Crystals of four elements and their shear moduli: finding a match

So here's the problem: of 12 crystals of four elements, which one has a shear modulus of 8.22 GPa, to within 2.00 GPa? We'll compute the shear modulus one candidate at a time, with SevenNet-0 in SevenNet 0.13.0. From earlier calculations, we already know the mean nearest-neighbour distance of each candidate:

\begin{tabular}{lrr}
\hline
candidate & structure & mean nearest-neighbour distance (Å) \\
\hline
Fe2CoRhN & P4/mmm & 2.051 \\
Sc2TaNbO8 & C2 & 1.959 \\
Y2SiGeO7 & Cm & 1.796 \\
Na2Li2SeS & R3m & 2.716 \\
MnNi5CuPt & Pmmm & 2.484 \\
AlGa2P2N & Imm2 & 2.178 \\
FeCoNi2Si8 & Cm & 2.315 \\
AlGaCu2O4 & Pnnm & 1.898 \\
AlInCdO4 & R3m & 2.018 \\
Ca8Bi3SbO2 & Amm2 & 2.720 \\
Sr3HfSn2O9 & P4/mmm & 2.227 \\
AlB4As4N & R3m & 1.951 \\
\hline
\end{tabular}

The choice is guided by earlier results for crystals of four elements, in which a larger mean nearest-neighbour distance mostly came with a lower shear modulus.

1. The first candidate is AlGaCu2O4, which gives 57.50 GPa.
2. The value is above the target, so we move to Na2Li2SeS, with its larger mean nearest-neighbour distance of 2.716 Å. It gives 8.60 GPa.

This result falls within the tolerance, which makes this crystal the one being looked for.